We look for a crystal with a formation energy of −0.803 eV/atom, within 0.020 eV/atom. There are 9 crystals that contain tungsten to choose from. Each candidate is calculated on its own, with r2SCAN+D3(BJ) in VASP. We already know the mean nearest-neighbour distance of every candidate from earlier calculations:

| candidate | structure | mean nearest-neighbour distance (Å) |
|---|---|---|
| WMo3S8 | Pmm2 | 2.400 |
| ZrW3Te4S4 | P3m1 | 2.562 |
| W2SeS3 | P-6m2 | 2.427 |
| W2Se3S | R3m | 2.475 |
| TaW2MoS8 | P3m1 | 2.419 |
| W2Mo2SeS7 | Pm | 2.410 |
| Nb3WTeSe4S3 | Cm | 2.507 |
| TiWS4 | Cm | 2.402 |
| Re2W2Se7S | P3m1 | 2.501 |

Among crystals that contain tungsten, the formation energy is mostly higher where the mean nearest-neighbour distance is larger. This is known from earlier results. We choose candidates with it in mind.

The first candidate is W2Mo2SeS7. The calculation gives −0.978 eV/atom.

This falls short. We try W2SeS3, with a larger mean nearest-neighbour distance of 2.427 Å. It gives −0.880 eV/atom.

This is too low. So we pick a crystal with a larger mean nearest-neighbour distance: W2Se3S, with 2.475 Å. It gives −0.703 eV/atom.

Result of the search: none. The wanted crystal should have a mean nearest-neighbour distance above 2.427 Å and below 2.475 Å. This follows from the search rule and the results so far. But no candidate we have not yet tried is in that range. The closest we got was −0.880 eV/atom, for W2SeS3.